For SnO2 (rutile), the question is which strain along [001] under uniaxial stress gives a transverse strain of 0.35 % within 0.04 %. Each run is a PET-MAD-S 1.6 calculation in UPET 0.3.1. Calculations are available only at -1, -0.5, +0.5 and +1 %.

A first calculation at +1 % yields -0.34 %.

The value so far is too low. Since a crystal that is stretched in one direction usually shrinks across it, the next run uses -0.5 %, which gives 0.19 %.

A linear estimate through the last two points gives about -0.95 %, so the next run is at -1 %. It yields 0.37 %.

With this run the target of 0.35 % is reached within the tolerance, after three runs in all.

All runs described above are listed below in the order in which they were made.

```
strain (%)	transverse strain (%)
1	-0.34
-0.5	0.19
-1	0.37
```